Identifying a crystal with a specified band gap among crystals of three elements

This section searches 11 crystals of three elements for a band gap of 0.80 eV, with a tolerance of 0.10 eV. The band gap of each candidate is computed in turn with SIESTA 5.4.2 at the PBEsol+D3 level. The calculations used crystal structures relaxed with PBEsol. Known values of mean atomic mass for each candidate are given in the table.

\begin{tabular}{lrr}
\hline
candidate & structure & mean atomic mass (u) \\
\hline
MgZn5O6 & P31m & 37.27 \\
MgZnO2 & R-3m & 30.42 \\
GaAlN2 & P-4m2 & 31.18 \\
AlGa2N3 & I-4m2 & 34.74 \\
LiAlO2 & P4\_12\_12 & 16.48 \\
CaBeO4 & P2\_1/c & 18.85 \\
Zn7Se2S5 & I-4m2 & 55.42 \\
SiGe3O8 & P1 & 31.16 \\
Li2GeO3 & Cmc2\_1 & 22.42 \\
Sn2CO6 & C222 & 38.38 \\
AlGaSe3 & Cm & 66.72 \\
\hline
\end{tabular}

Earlier results for crystals of three elements show that those with a higher mean atomic mass mostly have a smaller band gap. This was used to guide the choice.

1. The first candidate is SiGe3O8, with a band gap of 3.92 eV.
2. The value is above the target, and AlGaSe3, with a higher mean atomic mass of 66.72 u, is tried next. It gives 0.75 eV.

With this result the search is complete: this crystal is the one required.